### Searching films that contain caesium for a wanted ionisation energy

The goal is an ionisation energy of 6.072 eV, within 0.100 eV. The candidates are 8 films that contain caesium. We calculate them one after the other with HSE06@PBE, using GPAW 26.7.0. The structures used here come from an earlier relaxation with PBEsol, which is another method.

The table below shows the band gap for each candidate. These values come from earlier calculations.

```
candidate        crystal structure    film  band gap (eV)
CsKS(110)             half-Heusler   5.5 Å           2.60
Cs5RbCl6(10-10)              P-3m1   8.4 Å           4.66
CsInTe3(010)                P2_1/c  13.3 Å           1.83
Cs2SnCl6(110)                Fm-3m  11.0 Å           4.07
Cs2HfCl6(110)                Fm-3m  10.9 Å           5.68
CsBrF(110)                  I4/mmm   6.1 Å           4.00
CsLuS2(11-20)             P6_3/mmc   3.9 Å           4.03
CsSbO2(001)                   C2/c   4.7 Å           3.60
```

Among films that contain caesium, the ionisation energy is mostly higher where the band gap is larger. This is known from earlier results. We choose candidates with it in mind.

The search begins with Cs2SnCl6(110), which gives 8.168 eV.

This is too high. So we pick a crystal with a smaller band gap: CsKS(110), with 2.60 eV. It gives 3.752 eV.

We draw a straight line through the last two results. It points to a band gap of about 3.37 eV. The closest remaining crystal is CsSbO2(001) (3.60 eV). Its result is 5.245 eV.

A straight line through the last two results reaches the target at a band gap of about 4.15 eV. The nearest remaining candidate is CsLuS2(11-20), with 4.03 eV. We get 5.769 eV.

The search ends here without a match. From the results so far and the search rule, the wanted crystal should have a band gap between 4.03 eV and 4.07 eV. No untried candidate lies in that range. The closest result was for CsLuS2(11-20), with 5.769 eV.